# Searching over the shear strain between [100] and [010] for a wanted mean nearest-neighbour distance of Ca2Si (Pnma)

We look for the shear strain between [100] and [010] at which Ca2Si (Pnma) has a mean nearest-neighbour distance of 3.0048 Å. A result within 0.0009 Å of this counts as a match. All runs use r2SCAN in the unnamed code. It helps to know from the start that runs are possible only at 0, +1.8, +3.6 and +5.4 % and at no setting in between.

To start, we run the calculation at 0 %. It gives 3.0230 Å. A value that is too high at an extreme setting narrows the search a good deal: only the settings on one side are left. Following this, we move on to +1.8 %. The calculation gives 3.0165 Å. If we draw a straight line through the last two results, it meets the target at roughly +5.0 %. We take the closest available setting, +5.4 %, and get 3.0050 Å. This is close enough to the target of 3.0048 Å, so the search ends after three runs.